Point defects in crystals that contain selenium screened for a given maximum gap near the Fermi level

The question was which of 12 point defects in crystals that contain selenium would give a maximum gap near the Fermi level of 0.48 eV, with a tolerance of 0.05 eV. Candidates were calculated one after the other with LDA in GPAW 26.7.0. Earlier calculations had given the distance to the site's neighbours for every candidate. The values were as follows.

```
candidate   crystal structure                             defect  mean distance to neighbours (Å)
WMoSe2S2                    –                      25% Cl, sheet                           2.4750
Cd3Te2Se                I-4m2                             20% Cl                           2.7562
Ga6SeS5                     –  Zn-doped, sheet, cell of 36 atoms                           2.3182
Zn8SeS7                  P3m1          P-doped, cell of 48 atoms                           2.2622
Mg3HgSe2S2               P3m1                             25% As                           2.5934
W2Se3S                   P3m1         As-doped, cell of 24 atoms                           2.5262
Sn2SeS3                  P3m1                            8.33% I                           2.9904
GeSe                        –   C-doped, sheet, cell of 32 atoms                           1.9869
SnSeS                       –                     14.3% F, sheet                           2.3858
SiSeS                       –  Bi-doped, sheet, cell of 36 atoms                           2.8464
ZnCdSeS                  P3m1         In-doped, cell of 36 atoms                           2.5558
Zn4SeS3                  P3m1         Cl-doped, cell of 32 atoms                           2.5054
```

The choice of the next candidate followed earlier results for point defects in crystals that contain selenium, in which a larger distance to the site's neighbours was mostly accompanied by a smaller maximum gap near the Fermi level.

First, In-doped ZnCdSeS was calculated, giving a maximum gap near the Fermi level of 0.89 eV. With the result too high, we chose Cd3Te2Se with 20% Cl, whose distance to the site's neighbours of 2.7562 Å was larger. Its calculation gave 0.44 eV. This was the crystal we had been looking for, and the search ended there.